The question here is which of 12 crystals of space group I4_1/amd has a formation energy of −1.2757 eV/atom, within 0.1000 eV/atom. The formation energy is calculated with PBEsol in GPAW 26.7.0, for one candidate at a time. Previous calculations have already established the volume per atom of the candidates, and these values are listed here.

| candidate | volume per atom (Å³) |
|---|---|
| LuPO4 | 11.50 |
| ZrO2 | 14.09 |
| VW | 14.43 |
| SrSi2 | 22.18 |
| Ta2CN | 10.76 |
| Cu2GeO4 | 10.97 |
| BaSi2 | 24.77 |
| AgBiSe2 | 23.92 |
| InAgSe2 | 21.69 |
| BaCu2O2 | 16.23 |
| LiAu | 15.97 |
| Hf2VRh | 17.00 |

The candidates are chosen with a rule drawn from earlier results for crystals of space group I4_1/amd, in which those with a larger volume per atom have mostly shown a higher formation energy. The search starts with AgBiSe2, and the result is −0.2039 eV/atom. To bring the result down, a crystal with a smaller volume per atom is chosen, namely Hf2VRh at 17.00 Å³, and it yields −0.4087 eV/atom. As the last result is too high, we move to ZrO2, whose volume per atom is smaller at 14.09 Å³, and obtain −3.5041 eV/atom. A linear estimate through the last two points gives a volume per atom of about 16.18 Å³ for the target. The remaining candidate closest to this is BaCu2O2, with 16.23 Å³, and the calculation gives −1.3267 eV/atom. With this value inside the tolerance, the crystal in question has been found.